The question is which biaxial strain in the (0001) plane brings the density of Zn2SiSnO6 (R3) to 6.053 g/cm³, within 0.020 g/cm³. Each run uses PBE in the unnamed plane-wave code. Only the settings -2.4, -1.2, 0, +1.2 and +2.4 % are available for runs.

The search starts at 0 % and gets 5.853 g/cm³.

It is known that stretching a crystal usually lowers its density. With the current value too low, the next setting is −2.4 %, giving 6.057 g/cm³. The result lies within tolerance, and the search is complete after two runs.